Task: find the biaxial strain in the (001) plane at which the volume per atom of Cu3Ag3Sn2 (Pmm2) reaches 16.16 Å³, within 0.02 Å³. Calculations with PET-OMAD-S in UPET answer this. Runs are possible only at -2, -1, 0, +1 and +2 %.

At 0 %, the first result is 16.07 Å³.

Because stretching a crystal usually gives it more volume, a value that is too low calls for a move toward +1 %. There the result is 16.16 Å³. That is within the tolerance of the target, so the search ends.